### Selection of a crystal with a target elastic constant C12 from crystals of space group R-3

Calculations with SevenNet-l3i5 in SevenNet are used to identify which of 9 crystals of space group R-3 has an elastic constant C12 of 45 GPa, within 4 GPa. The candidates are treated one at a time.

Values of the mean nearest-neighbour distance, known from earlier calculations, are tabulated below for all candidates.

```
candidate,mean nearest-neighbour distance (Å)
Li2TaNbSe6,2.60
ScAlO3,1.94
La3Pd2,3.01
La2SnPbO6,2.20
Li2NbVO6,1.93
Lu6AlGaO12,2.05
Mg6WTeO12,1.97
NiMo6S8,2.36
AlGaO3,1.90
```

Within crystals of space group R-3, earlier results show a lower elastic constant C12 mostly accompanying a larger mean nearest-neighbour distance, which guides the selection.

1. The first candidate is ScAlO3, whose elastic constant C12 comes out as 159 GPa.
2. With the value too high, La3Pd2 is chosen next for its larger mean nearest-neighbour distance of 3.01 Å. Its result is 45 GPa.

This identifies the crystal sought, after two runs.